At which pressure does the volume per atom of Zr4HfO10 (R-3m) reach 10.748 Å³, within 0.030 Å³? We answer this with SevenNet-l3i5 calculations in SevenNet. Runs can be performed at 0, 4, 8 and 12 GPa, but not at any intermediate setting.

The first calculation, at 0 GPa, yields 11.283 Å³. Given that pressure lowers the volume per atom, we step from a result that is too high to 8 GPa. There we find 10.925 Å³. Drawing a straight line through the latest two points puts the target near 12.0 GPa. At 12 GPa, the closest setting, the result is 10.762 Å³. This matches the target of 10.748 Å³ within the tolerance, so the search ends.